Among 11 sheets that contain gallium, I looked for one with an ionisation energy of 5.69 eV to within 0.07 eV, running r2SCAN+D3(BJ) in VASP 6.6.1 on one candidate after the other.

Earlier calculations already provide the mean nearest-neighbour distance of all candidates:

\begin{tabular}{lrr}
\hline
candidate & form & mean nearest-neighbour distance (Å) \\
\hline
Ga2GePbTe2 & single layer & 2.5941 \\
GaInS3 & single layer & 2.3287 \\
Ga2TeSe & 2 layers & 2.4967 \\
GaIn5Te3Se3 & single layer & 2.6373 \\
Ga3InSe4 & 2 layers & 2.4739 \\
GaTe & 2 layers & 2.5462 \\
Ga5InTe6 & 2 layers & 2.5751 \\
GaTeCl & 2 layers & 2.3301 \\
GaInS2 & 2 layers & 2.4287 \\
GaSe & turned 180°, Se over Se & 2.4436 \\
Ga2SeS & single layer & 2.3933 \\
\hline
\end{tabular}

In earlier results for sheets that contain gallium, the mean nearest-neighbour distance and the ionisation energy mostly move in opposite directions. A larger mean nearest-neighbour distance therefore points to a lower ionisation energy, and that guides the choice.

1. I started with GaSe and got an ionisation energy of 5.83 eV.
2. To bring the value down, the next candidate has a larger mean nearest-neighbour distance: Ga3InSe4 (2.4739 Å). The result is 5.82 eV.
3. Too high. The next candidate is Ga2TeSe, whose mean nearest-neighbour distance is larger at 2.4967 Å, and it gives 5.61 eV.

No hit this time. The computed values point to a mean nearest-neighbour distance between 2.4739 Å and 2.4967 Å for the crystal we are after, and no remaining candidate sits in that range. Ga2TeSe came closest with 5.61 eV.